Calculations with LDA in GPAW 26.7.0 were used to find at which strain along [11-20] under uniaxial stress the density of BN (P6_3/mmc) came to 2.45 g/cm³, within 0.01 g/cm³. Only the settings -2.4, -1.2, 0, +1.2 and +2.4 % were open to calculation.

The first run, at 0 %, gave 2.40 g/cm³.
The value so far was too low. Since stretching a crystal usually lowers its density, the next run used -1.2 %, which gave 2.42 g/cm³.
A straight line through the last two runs reached the target at about -3.0 %. The nearest available setting, -2.4 %, gave 2.45 g/cm³.
This lay within the tolerance, and no further settings were tried.